Goal: an elastic constant C11 of 112.6 GPa, within 9.0 GPa, among 8 crystals that contain tantalum. Candidates are run singly with GFN1-xTB in tblite.

The volume per atom of each candidate is known from earlier calculations and is listed below.

| candidate | structure | volume per atom (Å³) |
|---|---|---|
| TaW2MoS8 | P3m1 | 17.122 |
| TaSi4Ge5 | I-4m2 | 22.738 |
| TaSi4C5 | R3m | 11.800 |
| TaSi3Ge4 | P-43m | 22.911 |
| TaWMo2S8 | P-6m2 | 17.343 |
| TaWMo2S8 | P3m1 | 17.341 |
| TaRu11 | R32 | 14.054 |
| TaMo3S8 | P-6m2 | 17.648 |

Earlier results for crystals that contain tantalum mostly pair a larger volume per atom with a lower elastic constant C11. The next candidate is chosen on that basis.

1. The search starts with TaWMo2S8 (P3m1): elastic constant C11 is 162.9 GPa.
2. To bring the value down, TaMo3S8 (volume per atom 17.648 Å³, so larger) is tried: 149.5 GPa.
3. TaSi4Ge5 follows, chosen for its larger volume per atom of 22.738 Å³. Result: 109.6 GPa.

That meets the target within the tolerance. This crystal is the one sought, and the search ends here.